We look for the biaxial strain in the (010) plane at which the mean nearest-neighbour distance of CoNiRu2Si4 (Cmmm) reaches 2.451 Å, within 0.001 Å, using PBEsol in VASP. We can run at 0, +0.5, +1 and +1.5 % only.

First, at 0 %: 2.464 Å. Since the opening run used a limiting setting and its value was too high, only one side is left to try. Running +1 % next gives 2.455 Å. A straight line through the last two runs reaches the target at about +1.44 %. The nearest available setting is +1.5 %, which gives 2.451 Å. With 2.451 Å at +1.5 %, the target of 2.451 Å is met after three runs.